A target density of states near the Fermi level among crystals that contain hafnium

Here the search runs over 13 crystals that contain hafnium, seeking a density of states near the Fermi level of 0.74 states/eV per atom within 0.03 states/eV per atom. We compute one candidate at a time, with PBE in SIESTA 5.4.2. We already have the volume per atom for each candidate from previous calculations:

```
candidate,structure,volume per atom (Å³)
HfTiC2,P4/nmm,11.52
ZrHfNi2Si4,Pm,14.44
HfPdSn,half-Heusler,23.56
HfCrN2,Pmm2,10.13
Hf2CO,R-3m,12.47
HfTiNbVN4,P2/m,10.47
Hf2TiC2N,P-3m1,11.64
Zr3Hf,P6_3/mmc,23.24
ZrHf3C4,P4/mmm,12.74
LaZrHf2,Pmm2,25.53
ZrHfMn,Imma,18.54
ZrHfNb2W2,Imm2,19.34
HfSiSnC,P3m1,19.23
```

Among crystals that contain hafnium, a larger volume per atom has mostly gone together with a higher density of states near the Fermi level in earlier results, and we use this to choose.

1. We calculate HfSiSnC first and obtain 0.55 states/eV per atom.
2. Too low. The next candidate, HfPdSn, has a larger volume per atom (23.56 Å³) and gives 0.73 states/eV per atom.

This result is within the tolerance of the target value, so the search stops, having needed two runs.